The biaxial strain in the (001) plane that gives MgO (rock salt) a chosen in-plane stress

For MgO (rock salt), the in-plane stress depends on biaxial strain in the (001) plane. The aim is a value of 7.1 GPa, within 0.8 GPa. The calculations are done with rigid-ion Morse in LAMMPS. The settings at which a calculation may be performed are restricted to -2.4, -1.2, +1.2 and +2.4 %.

The first result is −9.3 GPa. It comes from the run at −2.4 %. So far the result was too low. It is known that more stretching needs more tensile stress. That pointed to +1.2 % as the next setting. The run gave 3.6 GPa.

Draw a straight line through the last two results. It meets the target near +2.2 %. The closest setting is +2.4 %, which gives 6.6 GPa. The target is met within the tolerance. That ends the search after three runs.